The question addressed here is at which biaxial strain in the (010) plane the volume per atom of Cs3I2Br (C2/m) reaches 44.0 Å³, within 0.1 Å³. It is answered by PBEsol calculations in VASP. The set of settings at which runs are possible is limited to 0, +1, +2 and +3 %.

The search begins at 0 %, where the value is 43.5 Å³. The current value is too low. It is known that stretching a crystal usually gives it more volume. The search therefore moves to +2 %, which yields 44.6 Å³. From a linear estimate based on the last two runs, the target lies at about +0.9 %. The next run is therefore made at +1 %, the nearest available setting, and gives 44.0 Å³. The target, 44.0 Å³, is thus reached within the tolerance after three runs.